**Target band gap for HfO2 (P2_1/c), varying the biaxial strain in the (001) plane**

Goal: find the biaxial strain in the (001) plane at which the band gap of HfO2 (P2_1/c) reaches 4.02 eV, within 0.01 eV. Calculations with PBEsol in Quantum ESPRESSO answer this. Possible settings: -3, -1.5, 0, +1.5 and +3 % only.

The first run, at 0 %, gives 4.05 eV. That is too high, and one run does not show which way to go, so a second run is made at −3 %. It gives 4.25 eV.

That step went the wrong way. The next run, at +1.5 % on the other side, gives 4.02 eV. Target reached within the tolerance after three runs, so no further runs are needed.